Among 15 crystals of two elements, we look for one with a density of 14.6 g/cm³, within 0.5 g/cm³, calculating the density with r2SCAN in GPAW 26.7.0 for one candidate at a time. The mean atomic mass of each candidate is already available, as the following table shows.

| candidate | structure | mean atomic mass (u) |
|---|---|---|
| AgRe | CsCl type | 147 |
| TiAl | P2/m | 37 |
| VPt | Pmma | 123 |
| AsF3 | Fm-3m | 33 |
| InS | rock salt | 73 |
| Be2Si | antifluorite | 15 |
| ZnH2 | rutile | 22 |
| ReB2 | Pmmn | 69 |
| TaW | Ama2 | 182 |
| MnSe | wurtzite | 67 |
| RuAs4 | P2_1/c | 80 |
| LaMg | CsCl type | 82 |
| TlCl | CsCl type | 120 |
| WAs2 | C2/m | 111 |
| ZnRh | CsCl type | 84 |

In earlier results for crystals of two elements, candidates with a higher mean atomic mass mostly also had a higher density, so we let the mean atomic mass steer the search. The search starts with ZnRh, which gives 10.4 g/cm³. The result falls short of the target, which points to a higher mean atomic mass. We therefore take VPt (123 u) and obtain 14.4 g/cm³. This is close enough to 14.6 g/cm³ to satisfy the tolerance, and we take this crystal as the result.